# Screening crystals of space group P3m1 for a target maximum zone-centre phonon frequency without LO shift

Here the candidates are 13 crystals of space group P3m1, and the target is a maximum zone-centre phonon frequency without LO shift of 279.8 cm⁻¹ within 10.0 cm⁻¹. We compute it with MACE-MPA-0+D3(BJ) in MACE 0.3.16 for one crystal at a time. Below is the mean atomic mass of each candidate, known before the search starts.

```json
[
  {"candidate": "AlAgO2", "mean atomic mass (u)": 41.7},
  {"candidate": "CdHgTeSe", "mean atomic mass (u)": 129.9},
  {"candidate": "CdHgS2", "mean atomic mass (u)": 94.3},
  {"candidate": "AlGa2P3", "mean atomic mass (u)": 43.2},
  {"candidate": "HfSnSe2S2", "mean atomic mass (u)": 86.5},
  {"candidate": "CaMg2BiP", "mean atomic mass (u)": 65.7},
  {"candidate": "Ga7InSe8", "mean atomic mass (u)": 77.2},
  {"candidate": "Zr5SeS9", "mean atomic mass (u)": 54.9},
  {"candidate": "Sn5SeS9", "mean atomic mass (u)": 64.1},
  {"candidate": "BeCdSeS", "mean atomic mass (u)": 58.1},
  {"candidate": "ZrHfSeS3", "mean atomic mass (u)": 74.1},
  {"candidate": "TiSnS4", "mean atomic mass (u)": 49.1},
  {"candidate": "YAlN2", "mean atomic mass (u)": 36.0}
]
```

For crystals of space group P3m1, earlier results suggest a simple rule: a higher mean atomic mass usually means a lower maximum zone-centre phonon frequency without LO shift. We let this rule steer the search.

Our first candidate, AlGa2P3, gives 448.1 cm⁻¹. The value exceeds the target. Next is ZrHfSeS3, with a higher mean atomic mass, namely 74.1 u. The calculation gives 323.2 cm⁻¹. From the last two results, a linear estimate gives a mean atomic mass of about 84.8 u. Among the crystals not yet calculated, HfSnSe2S2 is closest with 86.5 u. Its result is 316.9 cm⁻¹. That is too high, so the next candidate has a higher mean atomic mass: CdHgS2, with 94.3 u. It gives 283.8 cm⁻¹. The search ends here, since this is the crystal we wanted.